For Mg4CuO5 (I4/mmm), we vary the biaxial strain in the (001) plane and calculate the density with PET-OMat-S in UPET 0.3.1 until it meets 4.193 g/cm³, within 0.009 g/cm³. Only the settings -2, -1, 0, +1 and +2 % are available for runs.

A first run at −2 % returns 4.229 g/cm³. Because stretching a crystal usually lowers its density, a result that is too high points to 0 % as the next setting. That run gives 4.150 g/cm³.

The last two runs, joined by a straight line, point to roughly −1.1 %. At −1 %, the nearest available setting, the result is 4.192 g/cm³. This lies within the tolerance of the target, so the search ends here.